The aim of this series of runs is to find the biaxial strain in the (001) plane at which the volume per atom of TiO2 (I4_1/amd) reaches 11.462 Å³, within 0.020 Å³. Each run is a Buckingham calculation in LAMMPS. Runs can be carried out at -2, -1, 0, +1 and +2 % and at no other settings.

Starting at -2 %, the value obtained is 11.137 Å³. The result up to here was too low. Given that stretching a crystal usually gives it more volume, the appropriate next setting was -1 %, and it gave 11.228 Å³. A linear estimate from the last two runs places the target near +1.6 %, so the next run is made at the nearest available setting, +2 %. It yields 11.590 Å³. According to a linear estimate based on the last two runs, the target is reached at about +0.9 %. The nearest available setting is +1 %, where the result is 11.457 Å³. This meets the target of 11.462 Å³ within the tolerance, and the search stopped after four runs in total.